The band gap of BaHfGa2O6 (I-42m) as a function of pressure

In this example, runs with GLLB-SC in GPAW 26.7.0 are made at different settings of pressure until the band gap of BaHfGa2O6 (I-42m) lies within 0.020 eV of 5.173 eV. The structures used here come from an earlier relaxation with PBEsol. For this question, the available settings are 0, 1.5, 3, 4.5 and 6 GPa only.

At 0 GPa, the starting point, the result is 4.810 eV. Since the first run sat at the end of the available range and fell short of the target, the remaining candidates all lie on one side. 1.5 GPa is taken next and yields 4.934 eV.

A straight line through the last two runs reaches the target at about 4.4 GPa. The nearest available setting is 4.5 GPa, which gives 5.172 eV. This meets the target of 5.173 eV within the tolerance. The search is complete.

The following table gives the runs in the sequence in which they were carried out.

| pressure (GPa) | band gap (eV) |
|---|---|
| 0 | 4.810 |
| 1.5 | 4.934 |
| 4.5 | 5.172 |